**Screening crystals that contain aluminium for a particular volume per atom**

Among 9 crystals that contain aluminium, the search is for a crystal with a volume per atom of 8.990 Å³, allowing 0.600 Å³. Each candidate's volume per atom is computed in turn with HSE06 in the unnamed plane-wave code. The mean atomic mass is already known for each candidate and is listed in the following table.

```
candidate    structure  mean atomic mass (u)
AlIn            P6/mmm                    71
Al3As2N           P3m1                    41
Al2O3              R3m                    20
AlN          rock salt                    20
Al3As2N           Imm2                    41
AlAs       zinc blende                    51
Al2InAs3          Imm2                    66
AlN           wurtzite                    20
Al4SbP3          P-4m2                    40
```

In crystals that contain aluminium, as earlier calculations show, a higher mean atomic mass mostly coincides with a larger volume per atom. The search takes this tendency as its guide.

The first candidate is Al3As2N (Imm2), whose volume per atom comes out as 17.782 Å³. Since the value is too high, the next candidate should have a lower mean atomic mass. Al2O3, with 20 u, gives 8.999 Å³. This is the crystal the search was meant to find, and it took two runs to reach it.